The minimum direct gap across crystals that contain fluorine: a search for a set value

Which of 15 crystals that contain fluorine has a minimum direct gap of 2.5 eV, within 0.2 eV, is determined by calculating the minimum direct gap of one candidate at a time with PBEsol in VASP. The calculations used structures previously relaxed with PBE. The candidates and their known mean atomic mass are listed below.

```
candidate      structure  mean atomic mass (u)
CaHF        half-Heusler                    20
Tl3IrF6            Fm-3m                    92
CaHfO2F2             R3m                    48
SrMgF4            P4/mmm                    31
ZnF2              rutile                    34
Rb4PdPtF12          R-3m                    48
Sn3PO4F3              R3                    46
AlPbH2O2F3           P-1                    36
RbNaTiF6           F-43m                    30
ScTl3F6            Fm-3m                    77
BaPtF6               R-3                    56
CdF2            fluorite                    50
CsTlF3             Fm-3m                    79
MgF2                Imma                    21
MgF2              rutile                    21
```

Earlier results show that for crystals that contain fluorine the minimum direct gap is mostly smaller when the mean atomic mass is higher. The choice of candidates follows this trend.

For the first candidate, MgF2 (Imma), the minimum direct gap comes out as 6.5 eV. The result is too high. The next candidate therefore has a higher mean atomic mass: ScTl3F6, at 77 u, which gives 3.5 eV. With the value too high, the next choice is Tl3IrF6, whose mean atomic mass of 92 u is higher. The calculation gives 1.2 eV. Joining the two latest results by a straight line gives a mean atomic mass of roughly 84 u for the target. Among those left, CsTlF3, with 79 u, lies nearest. Its result is 2.6 eV. With this result the target of 2.5 eV is met within the tolerance, and the search among the crystals ends here.